**Search over pressure for the c-axis lattice thermal conductivity at 300 K of GeO2 (rutile)**

GeO2 (rutile), c-axis lattice thermal conductivity at 300 K. Want 57.25 W/(m K), within 1.00 W/(m K). Will scan pressure. PET-OMat-S calculations in UPET. We can compute at 0, 4, 8 and 16 GPa and at no other settings.

Started at 4 GPa. Result: 51.49 W/(m K).

Value too low so far. Direction unknown, so tried 0 GPa. Got 44.23 W/(m K).

By a straight line through the last two points, the target lies at about 7.2 GPa. The run at 8 GPa, the closest setting available, gives 57.92 W/(m K).

Close enough to 57.25 W/(m K). Search done after three runs.